Zr5Sn3Se (P6_3/mcm): finding the biaxial strain in the (0001) plane for a given volume per atom

For Zr5Sn3Se (P6_3/mcm), which biaxial strain in the (0001) plane gives a volume per atom of 20.537 Å³, within 0.050 Å³? Each run is a PBEsol calculation in VASP. The set of possible settings is fixed. It consists of -1.6, -0.8, 0, +0.8 and +1.6 %.

The search begins at 0 %, with a result of 21.004 Å³.

Because stretching a crystal usually gives it more volume and the current value is too high, the next setting to try is −1.6 %. This yields 20.556 Å³. The result is close enough to the target 20.537 Å³. No further run is needed.